### Setting the product of resistivity and mean free path of TiH2 (fluorite) through the choice of pressure

The aim is the pressure that brings the product of resistivity and mean free path of TiH2 (fluorite) to 10.500 ×10⁻¹⁶ Ω m², within 0.010 ×10⁻¹⁶ Ω m². Calculations with PBEsol in VASP 6.6.1 answer this. The accessible settings are limited to 0, 2, 4 and 6 GPa.

The first run, at 0 GPa, gives 10.725 ×10⁻¹⁶ Ω m².
With the first run at an end of the range and its value too high, the remaining candidates all lie on one side. 4 GPa comes next and yields 10.520 ×10⁻¹⁶ Ω m².
The result moved toward the target without reaching it, so we continue to 6 GPa, which gives 10.465 ×10⁻¹⁶ Ω m².
Between the neighbouring settings 4 GPa and 6 GPa the result passes the target of 10.500 ×10⁻¹⁶ Ω m², yet neither run is within tolerance. The nearest result is 10.520 ×10⁻¹⁶ Ω m², from 4 GPa. Interpolating linearly gives about 4.7 GPa for the target.